# Reaching a target mean nearest-neighbour distance in Sr3Ru2O7 (I4/mmm) by varying the biaxial strain in the (100) plane

The task is to find the biaxial strain in the (100) plane that brings the mean nearest-neighbour distance of Sr3Ru2O7 (I4/mmm) to 2.1122 Å, within 0.0020 Å. Each run is a PBE calculation in VASP. Only the settings -2.25, -1.5, -0.75 and 0 % are open to us.

The starting point is 0 %. There the value is 2.1379 Å. At this point the value is too high. A known fact helps here: stretching a crystal usually moves its atoms apart. It points the search toward −1.5 %. The value for −1.5 % is 2.1129 Å. This falls within the tolerance. No further runs are needed.